# Finding a target band gap among crystals that contain magnesium

Goal: a band gap of 2.713 eV, to within 0.100 eV. The candidates are 9 crystals that contain magnesium. MS2 calculations in VASP 6.6.1 are run for one at a time. All structures come from an earlier relaxation with PBEsol. We already have the mean atomic mass for all candidates:

| candidate | structure | mean atomic mass (u) |
|---|---|---|
| Mg3Ru2 | P4_132 | 55 |
| MgCd2CoO4 | R3m | 47 |
| MgTc4O8 | R-3m | 42 |
| MgRe4O8 | R-3m | 69 |
| MgAg2SiTe4 | I-4 | 97 |
| MgAg2SiSe4 | I-4 | 73 |
| MgSc4ZnO8 | F-43m | 28 |
| MgGeN2 | Pna2_1 | 31 |
| Mg4TeSeS2 | R3m | 46 |

The choice is guided by earlier results. In crystals that contain magnesium, a higher mean atomic mass mostly comes with a smaller band gap.

Candidate one is MgRe4O8. Its calculated band gap is 0.000 eV. Too low. We move to a lower mean atomic mass and pick MgSc4ZnO8 (28 u). The result is 4.015 eV. The linear estimate is a mean atomic mass of about 41 u. Nearest among the rest is MgTc4O8, with 42 u. Its result is 0.000 eV. Linear estimate: mean atomic mass near 33 u. Of the remaining crystals, MgGeN2 is closest (31 u). The calculation gives 2.990 eV. Summary of the search: four runs in total, and no crystal found. Judging by the results and the guiding rule, the wanted mean atomic mass lies between 31 u and 42 u. No untried candidate has a value in this interval. Nearest was MgGeN2, with 2.990 eV.